### Which biaxial strain in the (001) plane gives the target mean nearest-neighbour distance in AlP (zinc blende)

Aim: find the biaxial strain in the (001) plane at which AlP (zinc blende) has a mean nearest-neighbour distance of 2.3579 Å, within 0.0020 Å. Method: PBEsol, run in ABINIT 10.8.3. The choice is restricted to -1.5, 0, +1.5 and +3 %.

First run at 0 %: the result is 2.3681 Å. So far the result is too high. It is known that stretching a crystal usually moves its atoms apart. The search therefore moves to -1.5 %, which gives 2.3567 Å. That is within the tolerance, so the search ends here.